We search among 11 crystals of space group R3m for one with a band gap of 2.05 eV within 0.10 eV, computing one candidate after the other with BLYP in SIESTA. The structures come from a prior relaxation with PBEsol.

The mean atomic mass is known beforehand for every candidate, as the table shows.

| candidate | mean atomic mass (u) |
|---|---|
| Al3In2P4N | 44.85 |
| GaAlAs2 | 61.64 |
| YSc3Ga3N7 | 37.93 |
| YSc3In3N7 | 47.59 |
| SnGeSiC | 57.86 |
| MgZnAlGa3O8 | 32.42 |
| AlB3Sb2N2 | 41.37 |
| YSc3Al3N7 | 28.77 |
| MgScGaO4 | 29.00 |
| TiTaCN | 63.71 |
| Ga2O3 | 37.49 |

Among crystals of space group R3m, a higher mean atomic mass mostly goes with a smaller band gap, according to earlier results. This guides our choice of candidates. The first candidate is GaAlAs2, and its band gap comes out as 0.87 eV. We need a lower mean atomic mass and take YSc3In3N7, with 47.59 u. It returns 0.89 eV. Too low, so we turn to a lower mean atomic mass and pick Ga2O3 (37.49 u). The result is 2.00 eV. That matches the target 2.05 eV within the tolerance, and the search stops at this crystal after three runs.